## Which of the crystals that contain cadmium comes closest to the target mean nearest-neighbour distance

Using PBE in VASP, we searched among 11 crystals that contain cadmium for one whose mean nearest-neighbour distance is 2.7793 Å, allowing a deviation of 0.0300 Å, and calculated the candidates one by one.

The mean atomic mass of every candidate is already known and is listed in the table below.

```
candidate   structure  mean atomic mass (u)
GaCd3N          Pm-3m                 84.19
Mg2CdBiCl3     P4/mmm                 68.05
KCdCO3F         P-6m2                 32.93
Li2CdPt         F-43m                 80.34
Cd2TeSe          R-3m                107.85
Mg2CdCo3O6       P3m1                 36.15
MgZn6CdS8       P-42m                 49.09
Mg3Cd2TeS4        R3m                 55.36
MgCd2HgS4        Amm2                 72.24
Cd2HgS3        P6_3mc                 86.93
Mg3Zn2CdS6       P3m1                 42.37
```

Since earlier work on crystals that contain cadmium found that a higher mean atomic mass usually accompanies a larger mean nearest-neighbour distance, the candidates were chosen with this in mind.

For Mg3Zn2CdS6, the first candidate, the mean nearest-neighbour distance turned out to be 2.4193 Å.

Since the value lay below the target, the next candidate was Mg2CdBiCl3, which has a higher mean atomic mass of 68.05 u, and its calculation returned 2.8063 Å.

The search therefore stopped with this crystal as the one being looked for.